Using PBE in CP2K 2026.2, I searched for the biaxial strain in the (001) plane at which the calculated in-plane stress of Ba2SnPbO6 (Fm-3m) equals -2.704 GPa to within 0.500 GPa. Calculations can be carried out only at the following settings: -2, -1, +1 and +2 %.

The first run, at +1 %, gave 2.243 GPa. The value obtained so far was too high. Since more stretching needs more tensile stress, I chose -2 % as the next setting, which gave -5.258 GPa. The last two runs, joined by a straight line, point to about -1.0 %. At -1 %, the closest available setting, I obtained -2.493 GPa. This lies within the tolerance around the target of -2.704 GPa, so I ended the search after three runs.